For AlAg (C2/m), the biaxial strain in the (100) plane was sought at which the strain normal to the plane equalled 1.0 % to within 0.1 %. The strain normal to the plane was calculated with EAM using LAMMPS 22 Jul 2025. The calculations were restricted to -1, -0.5, +0.5 and +1 %, and no other settings were available.

The search began at +0.5 %, where the result was -0.5 %. The current value was too low, and because a crystal that is stretched in a plane usually gets thinner across it, the search turned to the side this implied. At -0.5 % the result was 0.5 %. Drawing a straight line through the two most recent results gave an estimate of about -1.00 %. At -1 %, the nearest setting available, the value was 1.0 %. This value satisfied the tolerance set for the target, and the search finished after three runs in total.